The task is to find the pressure at which MgCN2 (R-3m) has a lattice parameter c of 13.948 Å, within 0.009 Å. I use r2SCAN calculations in GPAW 26.7.0 for it. The available runs cover 0, 4, 8, 12 and 16 GPa, with nothing in between.

Starting at 0 GPa, I get a value of 14.128 Å. The value so far is too high. Since pressure usually shortens the lattice parameters, I move to 4 GPa, which gives 14.071 Å.

Going by a straight line through the last two points, the target lies at about 12.6 GPa. So I take 12 GPa, the nearest setting, which gives 13.982 Å. A straight line through the last two results points to about 15.1 GPa. I run 16 GPa, the closest setting available, and it gives 13.946 Å. That result is close enough to 13.948 Å, and the search ends after four runs.